Formation energy search among crystals that contain niobium

Candidates: 12 crystals that contain niobium. Target formation energy −0.7464 eV/atom ± 0.0600 eV/atom. One calculation per candidate, revTPSS, VASP 6.6.1. Candidates with their known mean atomic mass:

```
candidate    structure  mean atomic mass (u)
Ti2NbSi4Ge2       C222                    50
TaNbC2          P4/mmm                    74
Sr2NbBiO6         I4/m                    57
NbRu         CsCl type                    97
NbMoN2           P-3m1                    54
Li2NbBiO6        Fm-3m                    41
KNaNbBiO6        F-43m                    46
NbCu3S4          P-43m                    51
NbN           wurtzite                    53
Nb4Fe4SbAs3      P-43m                    78
NbW2            I4/mmm                   154
HfNbC2          P4/mmm                    74
```

Guide for the search: in earlier results for crystals that contain niobium, formation energy mostly rises with mean atomic mass, a higher mean atomic mass going with a higher formation energy.

1. Began with Sr2NbBiO6, which gives −2.4122 eV/atom.
2. Below target, so higher mean atomic mass next: NbW2, mean atomic mass 154 u, gives −0.0398 eV/atom.
3. Above target. The next candidate, Nb4Fe4SbAs3, has a lower mean atomic mass of 78 u and returns −0.4203 eV/atom.
4. Too high, so the search moves to a lower mean atomic mass. TaNbC2, with 74 u, gives −0.7254 eV/atom.

This is the crystal sought. Search closed.